Searching among crystals that contain arsenic for a prescribed mean nearest-neighbour distance

To identify which of 16 crystals that contain arsenic reaches a mean nearest-neighbour distance of 2.4460 Å within 0.0300 Å, the mean nearest-neighbour distance is calculated candidate by candidate with r2SCAN as implemented in VASP 6.6.1. The following table gives the mean atomic mass of every candidate, which is known in advance.

```
candidate            mean atomic mass (u)
Ga3AlAs4 (Cm)                          67
Ga2In2BiAs3 (P3m1)                    100
AlGaSbAs (P3m1)                        73
In3SbAsP (Pm)                          95
AlInSbAs (P-4m2)                       85
Al4GaSb2As3 (I-4m2)                    65
In4As3N (P-43m)                        87
Nb2SbAsO10 (Pm)                        39
MgGeAs2 (P3m1)                         62
In8As5P3 (Amm2)                        87
K4NiPdAs4 (C2/m)                       62
Al4As2PN (I-4)                         38
In4SbAs2N (Pmm2)                       93
Cu3AsSe2S2 (Cmm2)                      61
AlIn2Sb2As (F222)                      96
Zn4Si3GeAs8 (C2)                       64
```

Earlier results indicate that, within crystals that contain arsenic, the mean nearest-neighbour distance mostly rises with the mean atomic mass: those with a higher mean atomic mass have a larger mean nearest-neighbour distance. The search was directed on this basis.

Calculation of In8As5P3 as the first candidate yields 2.5921 Å. To lower the result, a crystal with a lower mean atomic mass is selected: AlGaSbAs (73 u). Its calculation yields 2.5141 Å. The last two results, joined by a straight line, indicate a mean atomic mass of approximately 61 u. The candidate closest to this, Cu3AsSe2S2 (61 u), gives 2.3423 Å. Linear estimation based on the previous two results points to a mean atomic mass of about 68 u. Accordingly, Ga3AlAs4, with 67 u, is calculated next, giving 2.4524 Å. The target of 2.4460 Å is reached within the tolerance, and the search was completed after four runs with this crystal.